The target is a volume per atom of 8.974 Å³ for BN (P6_3/mmc), with a tolerance of 0.020 Å³. Runs with rVV10 in the unnamed code are made at different values of the biaxial strain in the (0001) plane until it is met. Calculations are available only at -1, -0.5, 0, +0.5 and +1 %.

Starting at 0 %, the calculation returns 9.168 Å³. Because stretching a crystal usually gives it more volume, the search can respond to a value that is too high in a definite way. It continues with −0.5 %. That run gives 9.069 Å³. The last two runs define a straight line that meets the target at roughly −0.98 %. The setting −1 % lies closest to this. It gives 8.970 Å³. This result is within the tolerance. No further run is needed.

All runs discussed so far are collected in the following table, in the order of their execution.

| strain (%) | volume per atom (Å³) |
|---|---|
| 0 | 9.168 |
| −0.5 | 9.069 |
| −1 | 8.970 |